Calculations with PBEsol in GPAW were used to determine at which biaxial strain in the (11-20) plane the minimum optical phonon frequency of SiGe (P6_3mc) came to 44.5 cm⁻¹, within 0.6 cm⁻¹. Runs could be performed only at -4.5, -3, -1.5 and 0 %.

The first value obtained, at 0 %, was 51.1 cm⁻¹.

At the outermost setting the value was too high. This left the settings on one side only, and of these −3 % was taken next. It gave 46.0 cm⁻¹.

Drawing a straight line through the last two results placed the target near −3.9 %. The closest setting available was −4.5 %, and it gave 42.9 cm⁻¹.

For −4.5 % and −3 %, two neighbouring settings, the results enclosed the target of 44.5 cm⁻¹ without either coming within the tolerance. I therefore recorded −3 % as the closest, with 46.0 cm⁻¹. Along a straight line between the two results, the target was reached at about −3.7 %.